### Locating the strain along a shortest lattice vector under uniaxial stress that sets the minimum direct gap of BiSb5Te9 (single layer)

The question was at which strain along a shortest lattice vector under uniaxial stress the minimum direct gap of BiSb5Te9 (single layer) comes to 0.83 eV, within 0.01 eV. We answered it with PBE calculations in VASP. Calculations are available only at 0, +0.5, +1 and +2 %.

The starting point was +1 %, which gave 0.88 eV.

The result exceeded the target. A second run at +0.5 % was needed to see which way to move, and it gave 0.90 eV.

A straight line through the last two runs reaches the target at about +2.25 %. The nearest available setting is +2 %, which gave 0.84 eV.

This meets the tolerance. In total, the search required three runs.